Among 14 crystals that contain tin we look for a crystal whose mean nearest-neighbour distance is 2.35 Å to within 0.03 Å. Each candidate is calculated separately with SevenNet-0, using SevenNet.

For all candidates the mean atomic mass is known in advance:

| candidate | structure | mean atomic mass (u) |
|---|---|---|
| Sn2SeS | Pmm2 | 87.1 |
| Si3Ge3Sn4 | R3m | 77.7 |
| Co7Ag2Sn2Bi | P3m1 | 89.6 |
| Al2SnO5 | Cmcm | 31.6 |
| MgSnO3 | I4/mcm | 38.2 |
| BaSnPbO4 | Cmc2_1 | 75.3 |
| Sr4TiSnO8 | C2/m | 46.1 |
| MgHfZnSnO6 | R3 | 48.3 |
| SiGeSn2 | Pm | 84.5 |
| Sc9InSn2B3 | P-3m1 | 52.6 |
| NaSn2BiO6 | P4mm | 56.5 |
| BaZrTiSnO6 | P4mm | 49.1 |
| BeSnP2 | I-42d | 47.4 |
| Cu5Au3Sn8 | P-3m1 | 116.1 |

Earlier results for crystals that contain tin show that those with a higher mean atomic mass mostly have a larger mean nearest-neighbour distance. This guides the choice of candidates.

First, Co7Ag2Sn2Bi is calculated, with a mean nearest-neighbour distance of 2.56 Å.

The last value is too high. Choosing a lower mean atomic mass leads to Si3Ge3Sn4, with a mean atomic mass of 77.7 u, which gives 2.56 Å.

The result is above the target. The next candidate should have a lower mean atomic mass, and NaSn2BiO6 (mean atomic mass 56.5 u) gives 2.13 Å.

Linear estimate from the last two results: the target should lie at a mean atomic mass near 67.3 u. The closest remaining candidate is BaSnPbO4, with 75.3 u. Its result is 2.20 Å.

After four runs, the search stops. The guiding rule, applied to the results so far, calls for a mean atomic mass between 75.3 u and 77.7 u, and no candidate that remains untried has a mean atomic mass in that interval. The nearest value was found for BaSnPbO4: 2.20 Å.